Among 12 crystals that contain tantalum, one with a formation energy of -3.17 eV/atom, within 0.10 eV/atom, is sought. Calculations with HSE06 in the unnamed plane-wave code are run one candidate at a time. Earlier calculations give the mean nearest-neighbour distance of each candidate. The table lists these values.

| candidate | structure | mean nearest-neighbour distance (Å) |
|---|---|---|
| ZrTaV4 | Pmma | 2.6097 |
| TaGaO4 | P2/c | 1.9271 |
| TaC | WC type | 2.2614 |
| BaNaTa2O6 | P4/mmm | 2.1733 |
| LuScTa2O8 | I-4m2 | 1.8927 |
| Ta2V2Si4AsP3 | I4mm | 2.4885 |
| TaNbCN | R3m | 2.1780 |
| Ta2Se5 | Cmmm | 2.4964 |
| Hf2TaN | Cmmm | 2.1929 |
| Li2TaNbSe6 | R3 | 2.4627 |
| HfTa2SiC4 | P3m1 | 2.0103 |
| Ta2VCN2 | Pm | 2.0505 |

Earlier results for crystals that contain tantalum show a trend. Those with a larger mean nearest-neighbour distance mostly have a higher formation energy. We use this to guide the choice.

The first candidate is Ta2VCN2. Its formation energy comes out at -0.85 eV/atom.

The result is above the target. The next choice is LuScTa2O8, with a smaller mean nearest-neighbour distance of 1.8927 Å. It gives -3.16 eV/atom.

This is the crystal we were looking for. No more candidates are needed.